We next determine the strain along [010] under uniaxial stress that gives ZrHfTi2O8 (Cm) a volume per atom of 12.97 Å³, within 0.01 Å³, through a series of PBEsol calculations in the unnamed code. Runs are available at -3, -2, -1 and 0 % and at no other settings.

Our first calculation was done at -2 %. It yields 13.04 Å³.
The value so far is too high. Since stretching a crystal usually gives it more volume, the next run moved to -3 %, which gave 12.97 Å³.
This is close enough to 12.97 Å³ to satisfy the tolerance, and the search stops at this point.